To find the pressure that gives InB7N8 (Cmm2) a density of 3.337 g/cm³ within 0.020 g/cm³, I ran rev-vdW-DF2 calculations in Quantum ESPRESSO 7.5. The setup allows runs at 0, 2, 4 and 8 GPa and at no other settings.

The first setting is 4 GPa. The result is 3.468 g/cm³.

The value so far is too high. Since pressure raises the density, the next run was 2 GPa, which gave 3.350 g/cm³.

That is within the tolerance of the target, so the search ends here.